### Crystals that contain selenium: screening by minimum direct gap

Candidates are 13 crystals that contain selenium. Want minimum direct gap at 0.67 eV, within 0.06 eV. RPBE in GPAW, one at a time. Geometry came from an earlier relaxation with r2SCAN, not with the method used here. Table of candidates with their known mean atomic mass:

| candidate | structure | mean atomic mass (u) |
|---|---|---|
| HfSe2 | P2_1/c | 112.1 |
| Cs6Se2ICl | P-6m2 | 111.8 |
| Cd4Te3Se | Pmm2 | 113.9 |
| Zr3TiSe2O6 | Pm | 48.0 |
| PbSe | rock salt | 143.1 |
| Cd4Te3Se | Cm | 113.9 |
| In5CuSe4S4 | Cmm2 | 77.3 |
| NbCu3Se3S | R3m | 69.1 |
| SiSnSe4 | I-4 | 77.1 |
| TiSnSe4 | I-4 | 80.4 |
| Li2Se | antifluorite | 31.0 |
| ZrSnSe4 | I-4 | 87.6 |
| SiGeSnSe6 | Cc | 77.0 |

For crystals that contain selenium, a higher mean atomic mass mostly goes with a smaller minimum direct gap. That is from earlier results. We use it to pick the next candidate.

Began with PbSe, which gives 0.42 eV. Too low a result points to a lower mean atomic mass, and Cd4Te3Se (Pmm2), at 113.9 u, is calculated next, yielding 0.66 eV. This is the crystal we were looking for. The search ends.